**Share of Cd replaced by Hg as a control on the volume per atom of LaCd (CsCl type)**

The task: find the share of Cd replaced by Hg at which LaCd (CsCl type) has a volume per atom of 29.825 Å³, within 0.030 Å³. We calculate with r2SCAN in VASP. Here the calculation accepts only a few settings, namely 0, 33.3, 66.7 and 100 %.

A first calculation at 100 % gives 29.631 Å³. Our first choice is the setting at one end of the range, and the result is too low. Only one side is left to search. We continue with 66.7 %, which gives 29.819 Å³. The result matches 29.825 Å³ within the tolerance, which ends the search.